Calculations with HSE06, performed with VASP 6.6.1, are used to establish at which strain along [001] under uniaxial stress the minimum direct gap of MgSe (rock salt) comes to 3.420 eV within 0.010 eV. All calculations were performed on structures that had been relaxed with r2SCAN beforehand. The settings open to calculation are restricted to 0, +1.2, +2.4 and +3.6 %.

The starting point is 0 %, for which 3.526 eV is found. The first run was made at the outermost setting available, and the value it gave lies above the target. Only settings on one side therefore remain, and the next run is made at +1.2 %, which gives 3.426 eV. With this result the target of 3.420 eV is reached within the tolerance, and the search is ended.